This search covers 9 crystals that contain nitrogen, and the aim is a density of 8.8 g/cm³ within 0.3 g/cm³. Candidates are calculated one by one with PBE in SIESTA.

The following table gives the mean atomic mass of each candidate, which is already known.

```
candidate           mean atomic mass (u)
Hf4TiN5 (C2/m)                     83.19
ZrHf3N4 (R-3m)                     85.34
ScGaIn2N4 (P-42m)                  50.04
TiCrCN (Cm)                        31.47
ScIn3N4 (Cm)                       55.68
HfTa2N3 (P-6m2)                    97.07
Zr3Hf2SiCN3 (Imm2)                 71.28
Zr2TeN (Pmm2)                      81.01
Ta2MoN3 (P-6m2)                    83.31
```

Guiding the choice is a trend seen in earlier results for crystals that contain nitrogen, where a higher mean atomic mass mostly goes with a higher density. The search opens with HfTa2N3, which gives 14.2 g/cm³. This is too high, so a crystal with a lower mean atomic mass is next: Zr3Hf2SiCN3, with 71.28 u. It gives 8.6 g/cm³. Its value matches the target of 8.8 g/cm³ within the tolerance, so the search ends here.